At which pressure does the lattice parameter a of Ni6Ge2P (P-62m) come to 6.0516 Å, within 0.0020 Å? We answer this with PET-MAD-S 1.6 calculations in UPET. The available settings are limited to 0, 2, 4 and 6 GPa.

Starting at 0 GPa gives 6.0686 Å. The value so far is too high. Since pressure usually shortens the lattice parameters, the next run used 4 GPa, which gave 6.0382 Å. A straight line through the last two results meets the target at about 2.2 GPa, so we run at the nearest available setting, 2 GPa, and get 6.0530 Å. This is within tolerance of the target, so the search ends.

Runs to date, in order of execution:

| pressure (GPa) | a (Å) |
|---|---|
| 0 | 6.0686 |
| 4 | 6.0382 |
| 2 | 6.0530 |